### Finding the biaxial strain in the (001) plane at which CaBAs (C2/m) reaches a given mean nearest-neighbour distance

Exercise: at which biaxial strain in the (001) plane does the mean nearest-neighbour distance of CaBAs (C2/m) reach 2.234 Å, within 0.001 Å? We answer this with PBEsol calculations in GPAW. Consider only -3.6, -2.4, -1.2 and 0 %, since runs at any other setting are not possible here.

We begin at 0 % and obtain 2.263 Å. The current result is too high. It is known that stretching a crystal usually moves its atoms apart. The search therefore moves to −1.2 %, which gives 2.254 Å.

A linear estimate based on the last two runs gives about −3.9 %. At −3.6 %, the nearest available setting, the result is 2.234 Å. Since this agrees with the target 2.234 Å within the tolerance, the search stops here.

The complete sequence of runs is summarized below.

| strain (%) | mean nearest-neighbour distance (Å) |
|---|---|
| 0 | 2.263 |
| −1.2 | 2.254 |
| −3.6 | 2.234 |